## A target mean nearest-neighbour distance among crystals of four elements

Which of these 14 crystals of four elements reaches a mean nearest-neighbour distance of 2.502 Å, within 0.030 Å? We find out by running TPSS in VASP on one candidate after another. Here are the candidates with their known mean atomic mass:

```
candidate     structure  mean atomic mass (u)
Al2Ga3InP6         P3m1                 46.98
Ga2In4As3P3          Cm                 76.37
AlAuTeSe           P4mm                107.63
MgSnSbP      I2_12_12_1                 73.94
MnNiPdPt           Pmmm                103.78
ScNbPb2O6          Pmm2                 64.83
Nb2VCN2           P-3m1                 46.13
AlIn2As2P            Cm                 72.91
Rb2AgBiCl6        Fm-3m                 70.05
Sr2NbBiO6          Pmm2                 57.31
TiNbAlC           P-6m2                 44.94
Zr10AlSnPb6       P-31m                127.84
Cs2CaV4O12       P4/mmm                 36.93
Li5TiAs2N        P4/mmm                 27.38
```

Earlier results give a guide for crystals of four elements: when the mean atomic mass is higher, the mean nearest-neighbour distance is mostly larger as well. First up is AlAuTeSe, with a mean nearest-neighbour distance of 2.671 Å. Since the result is above the target, we pick MnNiPdPt, with a lower mean atomic mass of 103.78 u. Result: 2.653 Å. The value is too high. Going to a lower mean atomic mass, the next candidate is Ga2In4As3P3 at 76.37 u, giving 2.502 Å. This is the crystal we were looking for, found after three runs.